Matching a target surface energy within a set of films with (10-10) faces

Here the aim was a surface energy of 1.3 J/m², within 0.1 J/m², among 16 films with (10-10) faces. Each candidate was calculated in turn at the PBE level in GPAW.

For each candidate, the table below lists the mean nearest-neighbour distance from earlier calculations.

```
candidate,crystal structure,film,mean nearest-neighbour distance (Å)
NaSrP(10-10),P-62m,6.7 Å,2.90
ZnO(10-10),wurtzite,5.7 Å,1.90
FeGe(10-10),P6/mmm,7.2 Å,2.43
ZnS(10-10),P6_3mc,7.8 Å,2.24
PtTe2(10-10),CdI2 type,3.5 Å,2.65
HfTa2C3(10-10),P-3m1,11.1 Å,2.13
SiC(10-10),NiAs type,10.0 Å,2.00
LiI(10-10),wurtzite,11.9 Å,2.72
BaLiBi(10-10),P-62m,7.3 Å,3.20
NbGaC2(10-10),P6_3mc,8.9 Å,1.98
ZnHgSe2(10-10),P6_3mc,11.0 Å,2.50
ZrTi2N3(10-10),P-3m1,8.0 Å,2.04
HgTe(10-10),P3_221,10.9 Å,2.75
TaN(10-10),NiAs type,7.6 Å,2.18
Ta2C(10-10),CdI2 type,13.5 Å,2.17
Pt2Ge(10-10),P-62m,17.7 Å,2.51
```

For films with (10-10) faces, earlier results indicate that the surface energy is mostly lower where the mean nearest-neighbour distance is larger. This served as a guide in the search.

With NbGaC2(10-10) as the first candidate, the surface energy is 1.7 J/m². Being too high, the value calls for a larger mean nearest-neighbour distance. For HfTa2C3(10-10), with 2.13 Å, the result is 3.7 J/m². Moving away from the target, the result of HfTa2C3(10-10) shows that the mean nearest-neighbour distance is not the only relevant factor. We continued with further candidates. With the value above the target, we turned to NaSrP(10-10), whose mean nearest-neighbour distance is larger at 2.90 Å, giving 0.7 J/m². Assuming a linear relation between the last two points, the target corresponds to a mean nearest-neighbour distance of roughly 2.75 Å. Among the candidates left, HgTe(10-10) is closest at 2.75 Å, and it yields 0.1 J/m². Contrary to expectation, HgTe(10-10) brought the result further away. Other factors besides the mean nearest-neighbour distance play a role, and the search goes on. Being too low, the value calls for a smaller mean nearest-neighbour distance. For FeGe(10-10), with 2.43 Å, the result is 1.3 J/m². No other candidates were needed, because this crystal meets the target of 1.3 J/m² within the tolerance.